**Picking one of the crystals of space group P2/m by its formation energy**

Here is our question. Which of 15 crystals of space group P2/m has a formation energy of −0.486 eV/atom, within 0.100 eV/atom? We calculate the formation energy for one candidate at a time, using PBEsol in SIESTA 5.4.2.

For each candidate, the mean nearest-neighbour distance has been calculated before. These values are collected below.

| candidate | mean nearest-neighbour distance (Å) |
|---|---|
| CsRbBi2F8 | 2.42 |
| Ni2CuPdSn4 | 2.58 |
| HfSi2GeO8 | 1.83 |
| TaVO5 | 1.82 |
| CuAu3Bi4 | 2.80 |
| ScAlSeS2 | 2.45 |
| Cd6Te5Se | 2.93 |
| Zr6HfRuN8 | 2.22 |
| Ca4Li5Al3 | 3.02 |
| NbW3 | 2.75 |
| ScInTe2Se | 2.85 |
| HfSn3O8 | 2.08 |
| Zr2TiN3 | 2.19 |
| Y2ScInN4 | 2.33 |
| Na2LiBi3S6 | 2.72 |

The mean nearest-neighbour distance is a good guide here. For crystals of space group P2/m, earlier results show that a larger mean nearest-neighbour distance mostly means a higher formation energy. We choose candidates with this in mind.

Our first choice is TaVO5. For it we obtain −2.617 eV/atom. This result is too low. So we pick a crystal with a larger mean nearest-neighbour distance. We choose Na2LiBi3S6, whose mean nearest-neighbour distance is 2.72 Å. It gives −0.818 eV/atom. This falls short of the target. Next we look for a larger mean nearest-neighbour distance. We take ScInTe2Se, whose mean nearest-neighbour distance is 2.85 Å. It yields −0.734 eV/atom. The value lies below the target. The next candidate should have a larger mean nearest-neighbour distance. Cd6Te5Se has 2.93 Å, and it gives −0.279 eV/atom. After four runs, the search has not found the crystal it was looking for. The search rule and the results so far both point to a mean nearest-neighbour distance between 2.85 Å and 2.93 Å. We checked the remaining candidates against this range. None of them falls inside it. For comparison, the closest result was −0.279 eV/atom, for Cd6Te5Se.